I looked for one of 13 crystals of space group P3m1 that contain sulfur with an effective hole mass of 0.201 mₑ within 0.009 mₑ, calculating the candidates one by one with r2SCAN in GPAW 26.7.0. I should mention that the crystal structures were relaxed beforehand with PBEsol, not with the method used here. From earlier calculations, the minimum direct gap of each candidate is as follows:

\begin{tabular}{lr}
\hline
candidate & minimum direct gap (eV) \\
\hline
Zn4SeS3 & 2.242 \\
Pb4TeSeS2 & 1.314 \\
Mg3Zn2CdS6 & 2.558 \\
Cd3PbSeS3 & 1.500 \\
MgCd3Se2S2 & 1.535 \\
Cd4SeS3 & 1.245 \\
Zn2HgTeS2 & 0.297 \\
BeCd3Se2S2 & 1.420 \\
Zn2CdTeS2 & 0.720 \\
MgZn2TeS2 & 1.011 \\
BeCd3SeS3 & 1.490 \\
Zn2TeS & 0.766 \\
Mg4TeSeS2 & 2.057 \\
\hline
\end{tabular}

For crystals of space group P3m1 that contain sulfur, previous results suggest that where the minimum direct gap is larger, the effective hole mass is mostly larger too. I let that guide the search. Cd4SeS3 was calculated first and gave an effective hole mass of 0.381 mₑ. Being above the target, this pointed towards a smaller minimum direct gap, so I took Zn2HgTeS2 next, with a minimum direct gap of 0.297 eV, and got 0.195 mₑ. This crystal fits the target, so no further candidates needed checking.